The pressure is sought at which LaAgO3 (cubic perovskite) has a lattice parameter a of 3.9885 Å within 0.0050 Å. Each run is an r2SCAN calculation in GPAW. Calculations are available only at 0, 5, 10 and 15 GPa.

Starting at 0 GPa gives 4.0639 Å.

The current value is too high. It is known that pressure usually shortens the lattice parameters, so the search moves to 10 GPa and obtains 3.9909 Å.

The target 3.9885 Å is met within the tolerance, which ends the search after two runs.